Among 15 crystals that contain aluminium, I searched for one with a band gap of 2.7 eV, to within 0.1 eV, calculating candidates one by one with PBE+D3(BJ) in GPAW 26.7.0. The geometries come from an earlier relaxation with PBE.

The mean atomic mass is already known for every candidate and is listed below.

<table>
<tr><th>candidate</th><th>mean atomic mass (u)</th></tr>
<tr><td>AlInO3 (R3)</td><td>38</td></tr>
<tr><td>AlB7N8 (Cm)</td><td>13</td></tr>
<tr><td>AlGaIn2As2P2 (Cm)</td><td>67</td></tr>
<tr><td>AlGa5Sb5P (Cm)</td><td>85</td></tr>
<tr><td>GaAlN2 (Ima2)</td><td>31</td></tr>
<tr><td>AlInAsN (Pmm2)</td><td>58</td></tr>
<tr><td>Al2Ga3InN6 (P3m1)</td><td>38</td></tr>
<tr><td>AlIn3P4 (Amm2)</td><td>62</td></tr>
<tr><td>ZnAlInO4 (Imma)</td><td>39</td></tr>
<tr><td>Al2InBP4 (Pm)</td><td>38</td></tr>
<tr><td>AlGa3Sb2P2 (Pmm2)</td><td>68</td></tr>
<tr><td>Al2B3Sb5 (C2)</td><td>70</td></tr>
<tr><td>Al5GaAs6 (Pmm2)</td><td>55</td></tr>
<tr><td>Al6SbAs4P (Cm)</td><td>51</td></tr>
<tr><td>AlGa2SbAs2 (P3m1)</td><td>73</td></tr>
</table>

The choice is guided by earlier results for crystals that contain aluminium, where a higher mean atomic mass has mostly come with a smaller band gap.

1. Starting with ZnAlInO4, I obtain a band gap of 2.0 eV.
2. To bring the value up I go to a lower mean atomic mass: GaAlN2 at 31 u gives 2.7 eV.

This crystal meets the target within the tolerance, and I stopped after two runs.